## Finding a target maximum zone-centre phonon frequency without LO shift among crystals with the wurtzite structure

We are looking for a crystal among 8 crystals with the wurtzite structure whose maximum zone-centre phonon frequency without LO shift is 1120.04 cm⁻¹, give or take 20.00 cm⁻¹. Each candidate is calculated separately with PBE in Quantum ESPRESSO 7.5.

Earlier calculations give the bulk modulus for each of the candidates, as listed below.

| candidate | bulk modulus (GPa) |
|---|---|
| BP | 161.76 |
| LiI | 14.56 |
| BeTe | 57.14 |
| BN | 372.25 |
| ZnSe | 56.65 |
| CdS | 53.11 |
| MgSe | 45.10 |
| BeO | 210.73 |

We can use a trend from earlier results here. For crystals with the wurtzite structure, those with a higher bulk modulus mostly also have a higher maximum zone-centre phonon frequency without LO shift.

The search begins with ZnSe. Its maximum zone-centre phonon frequency without LO shift is 203.82 cm⁻¹. That is too low, so we move to a crystal with a higher bulk modulus: BN, at 372.25 GPa. It gives 1110.82 cm⁻¹. With this result, the crystal we were after has been found.